The density of Sb2AsPO10 (C2) should reach 4.631 g/cm³, within 0.006 g/cm³. The strain along [001] under uniaxial stress needed for this is found by PET-OMAD-S calculations in UPET 0.3.1. Results can be obtained for -1.5, -0.75, 0, +0.75 and +1.5 %, but not for intermediate or other settings.

Starting at 0 %, the result is 4.597 g/cm³. As the value is too low and stretching a crystal usually lowers its density, the next run uses -1.5 %. The result is 4.658 g/cm³. A linear estimate from the last two runs gives about -0.84 %. The closest setting available is -0.75 %, which yields 4.628 g/cm³. The run at -0.75 % gives 4.628 g/cm³ and meets the target of 4.631 g/cm³, after three runs.